### Finding the pressure that gives Ba2TiNbO6 (P4/mmm) the wanted maximum zone-centre phonon frequency without LO shift

At which pressure does the maximum zone-centre phonon frequency without LO shift of Ba2TiNbO6 (P4/mmm) reach 669 cm⁻¹, within 4 cm⁻¹? To answer this, we ran PBEsol calculations in the unnamed plane-wave code. We only have calculations at 0, 2.5, 5, 7.5 and 10 GPa, so those are the settings to choose from.

The search begins at 0 GPa, with a result of 597 cm⁻¹.
At the end of the range, the first run gave a value that is too low. That leaves settings on one side only. Next is 2.5 GPa, which gives 616 cm⁻¹.
The last two points, joined by a straight line, hit the target at about 9.5 GPa. At 10 GPa, the nearest setting on offer, the result is 668 cm⁻¹.
It is within the tolerance, so the search is done after three runs.